## Finding a wanted bulk modulus among crystals that contain gallium

Target: a bulk modulus of 44 GPa, within 5 GPa. The candidates are 11 crystals that contain gallium. Their bulk modulus is calculated one by one with MACE-MPA-0 in MACE 0.3.16.

Each candidate already has a calculated mean nearest-neighbour distance. The values are as follows.

| candidate | structure | mean nearest-neighbour distance (Å) |
|---|---|---|
| GaCuO2 | P6_3/mmc | 1.91 |
| Ga4InN5 | I-4 | 1.98 |
| Ga3InSb3P | Pm | 2.56 |
| GaIn6Sb7 | R3 | 2.80 |
| LuGaGe | Imma | 2.84 |
| Y5GaN6 | P-6m2 | 2.27 |
| YAl2GaO6 | Cm | 1.88 |
| AlGaInN3 | Cm | 1.96 |
| ScGa3B4O12 | R32 | 1.51 |
| Sc2AlGa2N5 | R-3m | 2.14 |
| ScGaCu2O4 | P-6m2 | 1.91 |

Among crystals that contain gallium, a larger mean nearest-neighbour distance mostly goes with a lower bulk modulus. Earlier results show this. The choice of candidate follows from it.

The opening candidate is Ga4InN5, with a result of 147 GPa. This lies above the target. The search moves to a larger mean nearest-neighbour distance. The candidate is GaIn6Sb7 (2.80 Å), and it gives 42 GPa. This is the crystal sought. The search is complete.